Target bulk modulus among crystals of space group P-3m1

Among 13 crystals of space group P-3m1, one with a bulk modulus of 192.78 GPa, within 7.00 GPa, is sought. Candidates are calculated one at a time with PET-OMat-S in UPET.

Values of volume per atom for the candidates, taken from earlier calculations:

```
candidate  volume per atom (Å³)
Al3Co2                     13.7
TiAlMoC                    13.7
CoNi2                      10.8
Zr2BC                      13.8
TaMoN2                     10.5
LaSc2N3                    13.7
Ti3MoGe2                   15.5
ZrMoN2                     11.2
NiPdSn2                    19.1
Sr2MgS3                    24.3
AlFe2Sn                    13.7
AuRhSn2                    21.4
In2Pd9Sn                   16.5
```

The choice is guided by earlier results for crystals of space group P-3m1: where the volume per atom is larger, the bulk modulus is mostly lower.

The first candidate is Sr2MgS3, with a bulk modulus of 54.29 GPa. The result is too low, so In2Pd9Sn follows, with a smaller volume per atom of 16.5 Å³. It yields 140.94 GPa. A linear estimate from the last two results places the target near a volume per atom of 11.8 Å³. The closest remaining candidate is ZrMoN2, at 11.2 Å³, giving 258.88 GPa. A straight line through the last two points calls for a volume per atom of about 14.2 Å³. Zr2BC, whose volume per atom is 13.8 Å³, comes nearest and gives 185.92 GPa. The result is within the tolerance, and this crystal is the one sought.